Which of 15 films that contain gallium reaches an electron affinity of 3.34 eV? A deviation of up to 0.03 eV is accepted. The candidates are calculated one after the other, using PBEsol in Quantum ESPRESSO.

Earlier calculations give the band gap for every candidate. The table lists them.

| candidate | crystal structure | film | band gap (eV) |
|---|---|---|---|
| GaP(11-20) | wurtzite | 9.6 Å | 1.507 |
| Al3GaSb3P(010) | Cm | 10.6 Å | 0.479 |
| AlGa2InSb4(11-20) | P3m1 | 4.4 Å | 1.338 |
| Al2Ga3As2P3(100) | Imm2 | 3.9 Å | 1.753 |
| AlGa2N3(10-10) | – | 8 Å, Al at the surface | 1.818 |
| GaIn2As2N(100) | Imm2 | 7.7 Å | 0.786 |
| Al2Ga3AsP4(010) | Cm | 7.8 Å | 1.136 |
| Al2GaN3(010) | – | 14 Å, Al at the surface | 2.292 |
| Al3Ga2Sb2As3(11-20) | R3m | 4.2 Å | 1.492 |
| Al2GaIn2P5(010) | Cm | 7.9 Å | 1.312 |
| Ga2In2SbAsP2(11-20) | – | 8 Å, Sb at the surface | 1.256 |
| Al2GaAsP2(11-20) | P3m1 | 7.8 Å | 1.139 |
| GaInN2(11-20) | – | 8 Å, In at the surface | 0.757 |
| Ga2AsP(11-20) | P3m1 | 7.8 Å | 1.485 |
| GaIn4As4P(100) | I-4m2 | 8.4 Å | 0.869 |

Among films that contain gallium, a larger band gap mostly goes with a smaller electron affinity. Earlier results show this. The search uses it as a guide. GaIn4As4P(100) is calculated first. It gives 4.06 eV. The last result is too high. A crystal with a larger band gap is next. This is Al2Ga3As2P3(100), with a band gap of 1.753 eV. It gives 3.77 eV. The value lies above the target. So the next candidate should have a larger band gap. Al2GaN3(010) is chosen, at 2.292 eV. Its result is 3.36 eV. The condition is fulfilled by this crystal. No further candidates are examined.